Let's find, for ZrTiO4 (P2/c), the thickness of a film with (001) faces at which the minimum direct gap is 2.318 eV, allowing 0.020 eV either way. The calculations are done with PBEsol in Quantum ESPRESSO. Before guessing, remember that the setting can only be 5.1, 7.6, 10.2 and 12.7 Å, because those are the runs we are able to do.

The first run, at 12.7 Å, gives 2.279 eV. Look at where we started: an end of the range, and the value was already too low. Only one direction is left, so we go to 7.6 Å, which gives 2.479 eV. Now we've bracketed it somewhere between 7.6 Å and 12.7 Å. The next run is at 10.2 Å, between the two, and gives 2.327 eV. And that does it. At 10.2 Å the value is 2.327 eV, close enough to 2.318 eV, and it took three runs.